The aim is a crystal among 14 films that contain sulfur whose work function is 4.77 eV, within 0.09 eV. The work function is obtained with PBEsol in the unnamed plane-wave code for one candidate after another.

Earlier calculations provide the mean nearest-neighbour distance of all candidates. They are listed here.

```
candidate,crystal structure,film,mean nearest-neighbour distance (Å)
HfSO(100),–,"7 Å, S at the surface",2.1647
ReMoTe2S2(110),Imm2,15.1 Å,2.4615
LuS(001),rock salt,15.9 Å,2.5892
GaMo4S8(001),F-43m,14.5 Å,2.3087
CoS(10-10),NiAs type,14.3 Å,2.2358
LuZrS2(001),–,"11 Å, Zr at the surface",2.5990
ZrS(10-10),NiAs type,8.7 Å,2.5421
Cd2SeS(100),P4/nmm,10.0 Å,2.5801
Cu2GeTe2S(010),–,"13 Å, S at the surface",2.3916
PdSnS(010),Pca2_1,6.1 Å,2.3974
Zr4S3N(10-10),–,"12 Å, N at the surface",2.4680
NbS(11-20),NiAs type,4.9 Å,2.4205
Ni5P8S2(001),–,"14 Å, S at the surface",2.1934
Hf3As2S3(10-10),P-62m,18.5 Å,2.4987
```

The choice among films that contain sulfur is guided by earlier results. Within films that contain sulfur, a larger mean nearest-neighbour distance mostly comes with a smaller work function.

The search starts with LuZrS2(001), which gives 3.25 eV.

This is too low, so a crystal with a smaller mean nearest-neighbour distance is next: GaMo4S8(001), at 2.3087 Å. It gives 5.03 eV.

A straight line through the last two results puts the target at a mean nearest-neighbour distance of about 2.3511 Å. Cu2GeTe2S(010) comes nearest among those left, at 2.3916 Å, and gives 4.82 eV.

The crystal matches the target of 4.77 eV. The search ends after three runs.